Determination of the share of Si replaced by Sn yielding a specified lattice parameter c for Si3N4 (P6_3/m)

Calculations with r2SCAN in VASP were used to find the share of Si replaced by Sn at which Si3N4 (P6_3/m) attains a lattice parameter c of 3.1291 Å, within 0.0300 Å. Results can be obtained at 0, 16.7, 50, 83.3 and 100 %, and at no other settings.

At 100 %, the first calculation yielded 3.4393 Å.

With the first run placed at the end of the range and its value found to be too high, the settings on one side were excluded. The calculation at 50 % followed and gave 3.1417 Å.

This lies within the tolerance, and the search was ended after two runs.